This search varies the thickness of a hydrogen-capped film with (0001) faces for C (P6_3/mmc). The target band gap is 2.665 eV, within 0.020 eV. Each run is a calculation with LAK in VASP 6.6.1. These calculations start from structures relaxed with another method, PBEsol. Runs are possible only at 6.2, 10.4, 14.6 and 18.7 Å.

Start at 14.6 Å. The run gives 2.734 eV.

The value is too high. One run does not show the direction. A second run at 6.2 Å gives 3.025 eV.

This moved away from the target. Going the other way, to 18.7 Å, gives 2.658 eV.

This matches 2.665 eV within the tolerance. The search stops after three runs.